Which pressure brings YNbO4 (P-4m2) to the wanted effective hole mass?

The task is to find the pressure that brings the effective hole mass of YNbO4 (P-4m2) to 1.23 mₑ, within 0.01 mₑ. Calculations with PBEsol in GPAW answer it. At present the workflow accepts just the settings 5, 10, 15 and 20 GPa.

We begin with a run at 10 GPa, which gives 1.30 mₑ. We are above the target, but one result cannot show the direction. A second run at 15 GPa gives 1.28 mₑ. We keep the direction and extend the step to 20 GPa. The result is 1.23 mₑ. This is within the tolerance, so the search ends.